I searched 11 crystals that contain magnesium for one with a formation energy of -1.044 eV/atom, allowing 0.070 eV/atom either way. The formation energy of each candidate came from a separate PBE+D3(BJ) calculation in SIESTA 5.4.2. From earlier calculations, the volume per atom of each candidate is already known:

| candidate | structure | volume per atom (Å³) |
|---|---|---|
| MgSiN2 | Pna2_1 | 10.719 |
| MgZnO2 | R3m | 12.096 |
| MgTe | wurtzite | 33.532 |
| Mg4CdTe5 | R3m | 33.944 |
| MgZnHg2Te4 | I-4 | 33.181 |
| Mg2AsCl | R3m | 26.066 |
| Mg4Cd2Te3Se2S | Cm | 29.955 |
| MgSiP2 | Pna2_1 | 20.789 |
| Mg2SiH2O5 | Imm2 | 11.636 |
| MgCdCl4 | C2/m | 23.455 |
| MgSiSb2 | Pna2_1 | 30.298 |

For crystals that contain magnesium, earlier results suggest a trend: the volume per atom and the formation energy tend to rise together, so those with a larger volume per atom mostly have a higher formation energy. This guides which one to pick.

1. For the first run I took MgCdCl4, and the result is -1.700 eV/atom.
2. That is too low, so the next candidate should have a larger volume per atom: MgZnHg2Te4, with a volume per atom of 33.181 Å³. It gives -0.319 eV/atom.
3. The last two results, joined by a straight line, reach the target at a volume per atom near 28.075 Å³. Mg4Cd2Te3Se2S is the nearest remaining candidate, at 29.955 Å³, and comes out at -0.826 eV/atom.
4. The result is above the target. I therefore moved to a crystal with a smaller volume per atom, namely Mg2AsCl (26.066 Å³), which gives -0.846 eV/atom.

So the search ends here with no hit. It is worth seeing how that conclusion is reached. The results and the guiding rule together say the wanted crystal should have a volume per atom between 23.455 Å³ and 26.066 Å³, and when I checked the candidates we had not run yet, none of them fell between those values. The closest result was Mg2AsCl's, at -0.846 eV/atom.